Using Quantum ESPRESSO 7.5 with PBEsol, we search for the pressure at which the elastic constant C33 of AlH3 (R-3c) equals 143 GPa, allowing 2 GPa. Runs can be performed at 0, 1.5, 3, 4.5 and 6 GPa, but not at any intermediate setting.

We start at 6 GPa, which gives 159 GPa. The first run used an end setting of the range and gave a value that is too high, so only settings on one side remain. We therefore continue with 3 GPa, which gives 142 GPa. The result falls within the tolerance, and no further runs are needed.